Let's find which strain along [0001] under uniaxial stress brings the density of Cs2Ba3Sr3 (R3m) to 2.93 g/cm³, within 0.01 g/cm³. The calculations use PET-OMat-S in UPET 0.3.1. We can only run the calculation at a fixed set of settings, namely -2, -1, 0, +1 and +2 %.

The first run, at 0 %, gives 2.91 g/cm³.
The current value is too low. It is known that stretching a crystal usually lowers its density. Following that, the next setting is -2 %, with a result of 2.95 g/cm³.
A straight line through the last two results hits the target at roughly -1.0 %. The nearest setting to that is -1 %, which gives 2.93 g/cm³.
At -1 %, with 2.93 g/cm³, we're within the tolerance, and we can stop after three runs.